So, for MoSe2 (P6_3/mmc), we're looking for the biaxial strain in the (11-20) plane where the minimum direct gap comes out at 1.488 eV, within 0.008 eV. Each run is an MS1 calculation in VASP. Before any of these calculations, the crystal structures had been relaxed with HSE06+D3, which is another method. Our options for the calculation are -3, -1.5, 0, +1.5 and +3 %. Any answer has to be one of these.

We start at -1.5 % and get 1.581 eV. That's too high, and from one run we can't tell which way to move, so the next run is at 0 %. It gives 1.542 eV.

From a linear estimate based on the last two runs, the target should be near +2.1 %, so the next run is at +1.5 %, the nearest available, giving 1.492 eV. Close enough to 1.488 eV, and the search ends after three runs.